# Determination of the strain along [100] under uniaxial stress yielding a specified transverse strain for W2Mo2Se3S5 (Pm)

For W2Mo2Se3S5 (Pm), the strain along [100] under uniaxial stress that brings the transverse strain to -0.41 % within 0.04 % was sought through calculations with PBE+D3(BJ) in VASP 6.6.1. Runs are restricted to the settings -2.4, -1.2, +1.2 and +2.4 %.

The search was begun at -1.2 %, where 0.22 % was obtained. Because a crystal that is stretched in one direction usually shrinks across it, a value that is too high indicates on which side the next setting should lie. Accordingly, +2.4 % was tried, with a result of -0.41 %. This lies within the tolerance, and the search was ended after two runs.